A maximum gap near the Fermi level of 1.38 eV, within 0.04 eV, is sought among 8 point defects in crystals that contain zinc. The maximum gap near the Fermi level of each candidate is obtained separately from an r2SCAN calculation in the unnamed plane-wave code. The following table gives, for each candidate, the distance to the site's neighbours obtained in earlier calculations.

```
candidate   crystal structure                      defect  mean distance to neighbours (Å)
Cu2ZnSnSe4              I-42m   Y-doped, cell of 32 atoms                           2.7056
Zn2SiO4                 I-42d   B-doped, cell of 42 atoms                           1.5153
ZnTe              zinc blende  Co-doped, cell of 54 atoms                           2.6042
Mg2ZnCdO4                P3m1   P-doped, cell of 32 atoms                           2.3110
ZnSiP2                  I-42d  Sb-doped, cell of 32 atoms                           2.5566
Cu2ZnSnS4                 I-4   Y-doped, cell of 32 atoms                           2.5872
ZnSnSb2                 I-42d  Al-doped, cell of 40 atoms                           2.6838
MgZn2O3                  P3m1  Ga-doped, cell of 48 atoms                           1.8823
```

Within point defects in crystals that contain zinc, previous results suggest that a larger distance to the site's neighbours usually comes with a smaller maximum gap near the Fermi level, so the distance to the site's neighbours serves as a guide. The crystal Y-doped Cu2ZnSnSe4 comes first, and its maximum gap near the Fermi level turns out to be 0.28 eV. The value is too low, which points to a smaller distance to the site's neighbours. The next choice, Ga-doped MgZn2O3 at 1.8823 Å, yields 1.35 eV. This meets the target of 1.38 eV within the tolerance, so this crystal is the match, after two runs.